# Search over pressure for the wanted minimum direct gap of Li6BrF5 (P2/m)

For Li6BrF5 (P2/m), we are looking for the pressure that gives a minimum direct gap of 3.808 eV within 0.030 eV. Each run is a PBE calculation in VASP. We can carry out the calculations at 0, 2, 4 and 6 GPa, and at no other settings.

The first run, at 0 GPa, gives 3.187 eV.

A value that is too low from the very end of the range narrows things down to one side. Our next run therefore used 4 GPa, and it returned 3.628 eV.

Following a straight line through the last two runs, the target should be near 5.6 GPa. At 6 GPa, the nearest setting available, we get 3.802 eV.

We are now within the tolerance of the target, so no further runs are needed. In total the search took three runs.